Which of the crystals of space group Immm that contain nitrogen has the density we want?

The question is which of 12 crystals of space group Immm that contain nitrogen has a density of 4.2 g/cm³, to within 0.2 g/cm³. To answer it, we calculate the density candidate by candidate, using PBE in VASP 6.6.1. We already have the mean atomic mass for all candidates, as listed here:

```
candidate,mean atomic mass (u)
Nb2VN3,46
Ti4NbN5,35
ZrTi2V2N5,36
HfTi2CN2,52
Lu2InN3,84
Ti2CrN3,32
Zr3CN2,52
Hf3Ti4N7,59
La3Ge2N3O4,56
Sc6AlN7,28
YSc6N7,33
Y2InN3,56
```

Here is a helpful pattern from earlier results: among crystals of space group Immm that contain nitrogen, the mean atomic mass and the density mostly rise together. So we let the mean atomic mass guide our choice.

First we calculate YSc6N7 and get a density of 4.5 g/cm³. That is too high, so next we try a crystal with a lower mean atomic mass: Ti2CrN3, whose mean atomic mass is 32 u. It gives 5.6 g/cm³. Ti2CrN3 moved us away from the target, which the rule of thumb did not predict. This shows that the mean atomic mass is only part of the story. We continue the search. To bring the value down, we go to a crystal with a lower mean atomic mass: Sc6AlN7, at 28 u. This gives 4.2 g/cm³. We have found our crystal, so the search is finished.